**Maximum atomic spin moment across crystals that contain nickel: locating a target value**

To find a crystal with a maximum atomic spin moment of 3.64 μB within 0.06 μB among 8 crystals that contain nickel, candidates are calculated one after another with PBE in FLEUR. All structures were first relaxed with PBEsol and then used for these calculations. Earlier calculations provide the density of states near the Fermi level of all candidates, as summarized below.

```
candidate,structure,DOS within 0.2 eV of the Fermi level (states/eV per atom)
FeCo2Ni4Au,Pmm2,0.99
Co3Ni3Cu2,P4mm,1.12
FeNiF4,Cmmm,0.61
Ni2PdPt,C2/m,1.44
Co2NiAg,P3m1,1.03
MnNi2Ge,Heusler,0.67
FeNiSbBr,P3m1,1.27
FeCoNi2,Pmma,0.69
```

Within crystals that contain nickel, those with a higher density of states near the Fermi level have mostly shown a smaller maximum atomic spin moment in earlier results, and the selection follows this rule.

First, Co3Ni3Cu2 is calculated, giving a maximum atomic spin moment of 1.73 μB.

This is too low, so a crystal with a lower density of states near the Fermi level is next: FeNiF4, with 0.61 states/eV per atom. It gives 3.68 μB.

This is the crystal sought, and the search ends.